## Shear strain between [100] and [001] required for a target mean nearest-neighbour distance in Fe3Co2Ni (P4/mmm)

At which shear strain between [100] and [001] does the mean nearest-neighbour distance of Fe3Co2Ni (P4/mmm) come to 2.4404 Å, within 0.0020 Å? Calculations with MACE-MPA-0 in MACE answer this. Only the settings 0, +1.8, +3.6 and +5.4 % can be used for the calculations.

At +5.4 %, the first calculation gives 2.4258 Å.
The starting setting sat at the edge of what is available, and the value it produced is too low. That leaves only settings on one side. Running +3.6 % next gives 2.4405 Å.
This meets the tolerance, and no further runs are needed.